This search looks for a crystal with a Debye temperature of 206.7 K, within 4.0 K, among 15 crystals that contain lead. The Debye temperature is calculated with PET-OMAD-S in UPET 0.3.1, one candidate at a time. Earlier calculations give the volume per atom for every candidate. They are listed below.

```
candidate      structure  volume per atom (Å³)
Si4Ge5Pb           I-4m2                  23.0
SnPbSe2           P4/mmm                  27.4
CdPb2S3            P-3m1                  23.6
Pb3SeS2             Cmcm                  26.6
CdPb2Te2S          P-3m1                  28.5
Pb5Se3S2            C2/m                  27.3
SnPb3Te3Se        P4/mmm                  31.7
SiPb2           fluorite                  28.4
CdPbSe2           P4/mmm                  25.5
SiGe5Pb4            Imm2                  29.3
MgPb2Se3           P-3m1                  25.7
Cu2HgPbSeS3           P1                  22.4
Ba3PbSe4           Pm-3m                  33.7
Zn2SnPbSb2As2         P1                  28.5
Ta2PbO6            P-31m                  14.4
```

Earlier results cover crystals that contain lead. They show that a larger volume per atom mostly comes with a lower Debye temperature. The workflow uses this to pick candidates.

1. Candidate one is Ta2PbO6. It yields 303.5 K.
2. The value is too high. CdPb2S3 is calculated next, because its volume per atom of 23.6 Å³ is larger. The result is 207.6 K.

This crystal is the one that was looked for. The search ends here.